This section searches 11 crystals of three elements for a band gap of 4.1 eV, within 0.2 eV. Each candidate is calculated in turn with PBEsol in SIESTA. A prior relaxation with HSE06 provided the structures for these calculations.

The table below lists the known mean atomic mass of each candidate.

| candidate | mean atomic mass (u) |
|---|---|
| MgSiO3 (Cmcm) | 20.1 |
| Li3VTe4 (P-43m) | 72.8 |
| Ba4SO3 (Cmce) | 78.7 |
| Li3NbO4 (I-43m) | 22.2 |
| LaNbO4 (I4_1/a) | 49.3 |
| BaBiO3 (C2/m) | 78.9 |
| NbCoSi (half-Heusler) | 60.0 |
| Zn3Hg2Se5 (Imm2) | 99.2 |
| RbPbBr3 (cubic perovskite) | 106.5 |
| LiTaO3 (R3c) | 47.2 |
| MgZn3Se4 (Cm) | 67.0 |

Within crystals of three elements, the band gap is mostly smaller where the mean atomic mass is higher. This rule from earlier results directs the search.

1. The first run is for MgZn3Se4. It gives 1.6 eV.
2. The target is higher than this. A lower mean atomic mass is needed. Li3NbO4, with 22.2 u, yields 4.0 eV.

The result matches the target of 4.1 eV within the tolerance. The search ends with this crystal.